To identify, among 12 point defects in crystals that contain aluminium, a crystal with a substitution energy of 0.389 eV to within 0.090 eV, PBE calculations in VASP 6.6.1 are carried out for one candidate after another. Previous calculations provide the change in volume per atom for all of the candidates. These values are given below.

| candidate | crystal structure | defect | change in volume (%) |
|---|---|---|---|
| Cr2Al | I4/mmm | Sn-doped, cell of 27 atoms | 1.72 |
| AlGaInSb3 | P3m1 | Cd-doped, +1% biaxial strain in the (0001) plane, cell of 24 atoms | 0.22 |
| Al6Re | Cmcm | Zn-doped, cell of 28 atoms | −0.08 |
| AlFe3 | Fm-3m | Cd-doped, cell of 32 atoms | 2.10 |
| Al5W | P6_322 | In-doped, cell of 36 atoms | 1.39 |
| AlCu | R-3m | Sn-doped, cell of 32 atoms | 2.29 |
| MgAl2 | Cmcm | Ni-doped, cell of 36 atoms | −0.21 |
| Al3Rh | P4/mmm | Au-doped, cell of 32 atoms | 0.72 |
| Al2O3 | R-3c | Ti-doped, cell of 40 atoms | 1.68 |
| TaAlB4 | Pmmm | Pb-doped, cell of 24 atoms | 7.33 |
| Al3NiCu | P3m1 | Ag-doped, cell of 30 atoms | 2.39 |
| AlInS3 | R3c | Cd-doped, cell of 30 atoms | 0.03 |

For point defects in crystals that contain aluminium, previous results indicate that the substitution energy tends to be higher when the change in volume per atom is larger. This tendency informs which candidate is tried.

For Zn-doped Al6Re, the first crystal calculated, the substitution energy is 0.175 eV.

This is too low, so a crystal with a larger change in volume per atom is taken next: Cd-doped AlGaInSb3, whose change in volume per atom is 0.22 %. It gives 0.435 eV.

The result agrees with the target of 0.389 eV to within the tolerance, so this crystal is the one required.